## Searching crystals that contain rhodium for a given density of states near the Fermi level

Which of these 10 crystals that contain rhodium reaches a density of states near the Fermi level of 0.40 states/eV per atom, to within 0.03 states/eV per atom? Candidates were calculated one by one, LDA in SIESTA.

Candidates with their known mean atomic mass:

\begin{tabular}{lrr}
\hline
candidate & structure & mean atomic mass (u) \\
\hline
CoCuRhIr & P3m1 & 104 \\
RhP4 & Immm & 45 \\
BaRh2As2 & I4/mmm & 99 \\
Al3NiPtRh & P4mm & 73 \\
Rh2Ir & Immm & 133 \\
RhIr & R-3m & 148 \\
Rh2Ru & Immm & 102 \\
RhRu & P3m1 & 102 \\
Cu6RhIr & P-6m2 & 85 \\
ZrRh & CsCl type & 97 \\
\hline
\end{tabular}

Earlier results for crystals that contain rhodium show that those with a higher mean atomic mass mostly have a higher density of states near the Fermi level. That guides the choice here. I started with RhRu. Result: 1.02 states/eV per atom. Too high, so next a crystal with a lower mean atomic mass: RhP4 (45 u), which gives 0.31 states/eV per atom. The result is too low. Al3NiPtRh, whose mean atomic mass is 73 u and so higher, gives 0.34 states/eV per atom. That is below target. Next is Cu6RhIr, with a higher mean atomic mass of 85 u. Result: 0.85 states/eV per atom. Result after four runs: no hit. Based on the values so far and the search rule, the crystal being sought should have a mean atomic mass between 73 u and 85 u, but none of the untried candidates falls in that range. Closest was Al3NiPtRh at 0.34 states/eV per atom.